The question is which of 10 selenium-doped crystals has a change in volume per atom of 5.8 %, within 0.2 %. The change in volume per atom is calculated one candidate at a time with r2SCAN+SOC in the unnamed plane-wave code. Earlier calculations give the distance to the site's neighbours for every candidate. The following table lists them.

```
candidate  crystal structure                      defect  mean distance to neighbours (Å)
CdSnAs2                P-4m2  Se-doped, cell of 32 atoms                            2.744
La3Au3Bi4              I-43d  Se-doped, cell of 40 atoms                            2.938
InAs               rock salt  Se-doped, cell of 32 atoms                            2.888
ZnS              zinc blende  Se-doped, cell of 32 atoms                            2.426
TiC                rock salt  Se-doped, cell of 54 atoms                            2.369
TaN                  WC type  Se-doped, cell of 36 atoms                            2.391
SiO2                  P3_221  Se-doped, cell of 27 atoms                            2.241
Ti2InN              P6_3/mmc  Se-doped, cell of 32 atoms                            2.368
Cu2ZnSnS4                I-4  Se-doped, cell of 40 atoms                            2.486
ZnO                 wurtzite  Se-doped, cell of 36 atoms                            2.254
```

For selenium-doped crystals, earlier results link the distance to the site's neighbours and the change in volume per atom. Where the distance to the site's neighbours is larger, the change in volume per atom is mostly smaller. This guides the selection.

Candidate one is Se-doped SiO2. Its calculated change in volume per atom is 7.9 %. This is too high. A crystal with a larger distance to the site's neighbours is next: Se-doped ZnS, with 2.426 Å. It gives 0.9 %. The target is estimated at a distance to the site's neighbours of about 2.296 Å by a straight line through the last two points, and Se-doped ZnO, with 2.254 Å, is the closest remaining choice. It gives 2.5 %. After three runs, the screening stops without a suitable crystal. The wanted distance to the site's neighbours should lie between 2.241 Å and 2.254 Å, given the results and the rule that guided the search. No candidate left to try falls inside this window. The nearest value came from Se-doped SiO2, with 7.9 %.